**Screening gold-doped crystals for a chosen substitution energy**

One at a time, 15 gold-doped crystals are calculated with PBE in VASP until one has a substitution energy of 1.91 eV, within 0.10 eV. Earlier calculations supply the following values of distance to the site's neighbours:

```
candidate,crystal structure,defect,mean distance to neighbours (Å)
FeCo2Ge,Heusler,"Au-doped, cell of 32 atoms",2.6033
Ti2AlPt2P,R3m,"Au-doped, cell of 24 atoms",2.6466
NiPdSi2,P2_1/m,"Au-doped, cell of 32 atoms",2.6869
LaAgPbSb,P4/nmm,"Au-doped, cell of 32 atoms",3.2440
Cd2SeS,P3m1,"Au-doped, cell of 36 atoms",2.5559
Mg2ZnS3,Immm,"Au-doped, cell of 30 atoms",2.6791
LiMg2Pt,R-3m,"Au-doped, +2% biaxial strain in the (111) plane, cell of 32 atoms",2.7967
SrPt2,cubic Laves,"Au-doped, cell of 24 atoms",2.8242
CoSi,P2_13,"Au-doped, cell of 32 atoms",2.6419
FePt2MoSn2,R3m,"Au-doped, cell of 24 atoms",2.7328
CoNi3Si8,Cmmm,"Au-doped, cell of 24 atoms",2.5258
Cu3Pt,Cu3Au type,"Au-doped, cell of 32 atoms",2.7037
Al2NiCu2Ag,P4mm,"Au-doped, cell of 24 atoms",2.6678
AlAg,P2/m,"Au-doped, cell of 32 atoms",2.9100
InAg,WC type,"Au-doped, cell of 36 atoms",3.1458
```

The choice is guided by earlier results for gold-doped crystals: where the distance to the site's neighbours is larger, values of substitution energy are mostly lower.

The search starts with Au-doped AlAg: -0.27 eV. The value is too low, so Au-doped CoNi3Si8 is tried next for its smaller distance to the site's neighbours of 2.5258 Å. It gives 2.40 eV. Through the last two results, a straight line meets the target near a distance to the site's neighbours of 2.5963 Å. Au-doped FeCo2Ge, with 2.6033 Å, is closest of those left and gives 1.97 eV. Being close enough to 1.91 eV, this crystal ends the search.